We want to find the biaxial strain in the (0001) plane at which the elastic constant C13 of InN (wurtzite) reaches 97 GPa, within 2 GPa. To answer this, we run calculations with PBEsol in Quantum ESPRESSO 7.5. Only the settings -3, -1.5, 0, +1.5 and +3 % are open to us for calculations.

We begin with a run at 0 %, which gives 89 GPa. We are below the target but cannot yet tell which way to go, so we run at +1.5 % as well. This gives 82 GPa.

We fit a straight line to the last two runs and find the target at roughly -1.7 %. Running at -1.5 %, the nearest available setting, gives 97 GPa. This meets the target of 97 GPa within the tolerance, and the search finishes after three runs.